The goal is a mean nearest-neighbour distance of 2.4125 Å, within 0.0400 Å, among 9 crystals of space group I-4. We calculate candidates one by one with PBEsol in VASP.

For each candidate we already know the mean atomic mass, as listed below.

```
candidate   mean atomic mass (u)
Si5SnN8                    26.51
MgZn4O5                    36.58
LiH2N                       5.74
La8SnPb5                  161.86
CdCu2GeTe4                102.82
GaAuSiSe4                  87.24
AlTlAg2S4                  71.92
YTaSiGeO8                  41.55
AgSnBO4                    43.06
```

We choose candidates using a trend from earlier results for crystals of space group I-4: where the mean atomic mass is higher, the mean nearest-neighbour distance is mostly larger. First comes AgSnBO4, with a result of 1.6674 Å. We need a higher result, so we take CdCu2GeTe4, with a higher mean atomic mass of 102.82 u. The calculation gives 2.5840 Å. From the last two points, a straight line gave about 91.64 u for the mean atomic mass at the target. GaAuSiSe4, with 87.24 u, was nearest among those left and gave 2.3606 Å. We close the search with three runs done and no hit. The wanted crystal should have a mean atomic mass between 87.24 u and 102.82 u, according to the results and the search rule, but the list of untried candidates holds none in that range. The closest value belongs to GaAuSiSe4, at 2.3606 Å.